### Identification of a crystal with a given effective electron mass from among crystals that contain hafnium

Among 11 crystals that contain hafnium, one is sought whose effective electron mass equals 0.59 mₑ within 0.02 mₑ. The candidates are calculated one after the other with PBE in CP2K.

Earlier calculations give the following values of minimum direct gap for the candidates.

```
candidate  structure  minimum direct gap (eV)
SrCaHf2O6      I-42m                     4.24
HfGeN2          C2/m                     1.41
HfGeO4         F-43m                     4.57
HfTiGe2O8       Immm                     1.33
Mg2HfTiO6      Fm-3m                     1.07
Mg2HfSiO6         R3                     4.90
HfAg2MoO6        R-3                     1.02
Zr3HfS8           Pm                     1.23
Hf3Si3N8          Pm                     2.19
ZrHfSe4       P4/nbm                     0.35
HfGePb2N4         Cm                     2.32
```

The choice is guided by earlier results for crystals that contain hafnium: where the minimum direct gap is larger, the effective electron mass is mostly larger as well.

The first candidate is Hf3Si3N8, whose effective electron mass comes out as 0.62 mₑ.

Since the value is too high, a candidate with a smaller minimum direct gap is chosen, namely HfGeN2 (1.41 eV). The calculation gives 0.58 mₑ.

This crystal therefore satisfies the condition, and the search ends after two runs.